PBE calculations in VASP 6.6.1 are used to identify, among 11 crystals of space group P-3m1, a crystal whose refractive index equals 2.327 within 0.030. One candidate is calculated at a time.

The band gap of each candidate, as known from earlier calculations, is listed in the following table.

| candidate | band gap (eV) |
|---|---|
| Li2HfN2 | 1.9 |
| AlGaCu2O4 | 1.2 |
| Ba3Zr2TiO9 | 2.5 |
| Li2ScAlO4 | 3.5 |
| ScAlCu2O4 | 1.8 |
| K2PtF6 | 2.5 |
| Ag2PtF6 | 2.0 |
| LaScAl2O6 | 3.5 |
| Sr2H3I | 2.1 |
| Sr3HfTi2O9 | 2.2 |
| Cs2HfF6 | 7.2 |

The choice of candidates is guided by earlier results for crystals of space group P-3m1, in which those with a larger band gap mostly show a lower refractive index.

1. Calculation of the first candidate, K2PtF6, gives 1.524.
2. A smaller band gap is sought next because the value is too low, and ScAlCu2O4, with a band gap of 1.8 eV, gives 2.390.
3. A straight line through the last two results places the target at a band gap of about 1.9 eV. Of the remaining candidates, Li2HfN2 (1.9 eV) lies closest and gives 2.661.
4. For Li2HfN2, the deviation from the target increases rather than decreases, which shows that the band gap is not all that matters. The search proceeds. A larger band gap is sought next because the value is too high, and Sr3HfTi2O9, with a band gap of 2.2 eV, gives 2.350.

This crystal is therefore the one sought, and the search was ended after four runs.